# Choosing the biaxial strain in the (001) plane that gives Co2Mo (cubic Laves) a wanted maximum atomic spin moment

The question here is at which biaxial strain in the (001) plane the maximum atomic spin moment of Co2Mo (cubic Laves) reaches 0.46 μB, within 0.01 μB, and we answer it with PBEsol calculations in VASP. Keep in mind, though, that runs are possible at -2.4, -1.2, 0, +1.2 and +2.4 % and nowhere in between.

We start at 0 %, which gives 0.52 μB. That is too high, and from a single run we can't tell which way to move, so the second run goes at −2.4 %. It gives 0.41 μB.

Drawing a straight line through the last two points puts the target near −1.3 %, so we go to −1.2 %, the closest available setting, and get 0.46 μB. This lands close enough to 0.46 μB, so we are done after three runs.

The following table lists each of these runs, from the first one to the last.

<table>
<tr><th>strain (%)</th><th>max. spin moment of an atom (μB)</th></tr>
<tr><td>0</td><td>0.52</td></tr>
<tr><td>−2.4</td><td>0.41</td></tr>
<tr><td>−1.2</td><td>0.46</td></tr>
</table>